### A search among crystals that contain cadmium for a chosen shear modulus

Among 10 crystals that contain cadmium, we look for a shear modulus of 35.94 GPa, within 1.00 GPa. Calculations with MACE-MPA-0 in MACE test the candidates one after another.

The mean nearest-neighbour distance of every candidate is known from earlier calculations. Here they are.

```json
[
  {"candidate": "ZnInCdPt (P4mm)", "mean nearest-neighbour distance (Å)": 2.78},
  {"candidate": "In2Cd3O6 (R3m)", "mean nearest-neighbour distance (Å)": 2.19},
  {"candidate": "LiCdH2 (P4/mmm)", "mean nearest-neighbour distance (Å)": 2.14},
  {"candidate": "Mg2ZnCd2O5 (Cm)", "mean nearest-neighbour distance (Å)": 2.04},
  {"candidate": "CdCuO2 (R3m)", "mean nearest-neighbour distance (Å)": 2.04},
  {"candidate": "HfAl2CdO6 (P-3m1)", "mean nearest-neighbour distance (Å)": 1.92},
  {"candidate": "Al2Cd3SnO8 (Cm)", "mean nearest-neighbour distance (Å)": 2.00},
  {"candidate": "MnCdTe2 (R-3m)", "mean nearest-neighbour distance (Å)": 2.94},
  {"candidate": "In2CdTe2Se2 (Ama2)", "mean nearest-neighbour distance (Å)": 2.70},
  {"candidate": "Mg3CdO4 (P-43m)", "mean nearest-neighbour distance (Å)": 2.03}
]
```

Earlier results for crystals that contain cadmium show a trend. Those with a larger mean nearest-neighbour distance mostly have a lower shear modulus. This guides the choice.

For LiCdH2, the first candidate, the calculation gives 14.24 GPa. Too low. We move to a smaller mean nearest-neighbour distance and pick HfAl2CdO6 (1.92 Å). The result is 58.82 GPa. Next comes a linear estimate: a mean nearest-neighbour distance of about 2.03 Å. That points to Mg3CdO4, whose mean nearest-neighbour distance is 2.03 Å. It gives 36.31 GPa. The result matches 35.94 GPa within the tolerance. The search among the crystals stops here.